This search examines 15 films that contain magnesium for an electron affinity of 7.42 eV, with a tolerance of 0.07 eV. Each candidate is calculated individually with r2SCAN, using the unnamed code.

The band gap of each candidate is known from earlier calculations and is listed below.

| candidate | crystal structure | film | band gap (eV) |
|---|---|---|---|
| Mg2Zn3TeSe4(11-20) | R3m | 8.2 Å | 2.6 |
| Na4MgTe2Cl2(100) | I4/mmm | 11.8 Å | 2.1 |
| Mg2InCuS4(100) | I-42m | 5.6 Å | 1.2 |
| Mg3Zn2O5(001) | Immm | 22.7 Å | 1.8 |
| La2MgMnO6(11-20) | R-3 | 8.2 Å | 1.8 |
| Mg2TaN3(010) | C2/m | 9.2 Å | 0.9 |
| Mg2AlAgS4(100) | I-42m | 11.3 Å | 2.0 |
| Mg2Cd3Te3Se2(010) | Cm | 4.5 Å | 2.8 |
| Mg2CdSeS2(100) | Cmc2_1 | 12.3 Å | 3.1 |
| MgZnO2(110) | P4/mmm | 17.0 Å | 2.0 |
| Mg2ZnCd2S5(100) | Imm2 | 4.0 Å | 3.0 |
| Mg5Zn5Te6Se4(110) | – | 11 Å, Se at the surface | 2.3 |
| MgCuO3(0001) | R-3 | 9.1 Å | 0.5 |
| MgZn4S5(100) | Imm2 | 3.8 Å | 3.5 |
| MgCdSe2(11-20) | R3m | 6.5 Å | 2.5 |

The choice of candidates is guided by earlier results for films that contain magnesium, in which a larger band gap mostly accompanies a smaller electron affinity.

Starting with MgCdSe2(11-20), one obtains an electron affinity of 3.60 eV. Since the result is too low, the search moves to a smaller band gap. The candidate MgCuO3(0001), whose band gap is 0.5 eV, gives 7.46 eV. This result matches the target within the tolerance, so the crystal is the one being looked for. The search required two runs.